**On the choice of share of Ac replaced by Cs for a specified lattice parameter a in Ac (fcc)**

For Ac (fcc), the share of Ac replaced by Cs is sought at which the lattice parameter a equals 5.7436 Å within a tolerance of 0.0030 Å. The calculations use r2SCAN in the unnamed code. At settings other than 0, 3.7, 6.25 and 12.5 %, no runs could be done.

Starting at 3.7 %, one obtains 5.7255 Å. The value lies below the target. To establish the direction of change, a further run is made at 12.5 %, which yields 5.7601 Å. Drawing a straight line through the two most recent results gives an estimate of about 8.3 %. At the nearest available setting, 6.25 %, the value is 5.7424 Å. The result therefore agrees with the target of 5.7436 Å within the tolerance, and no further run is needed.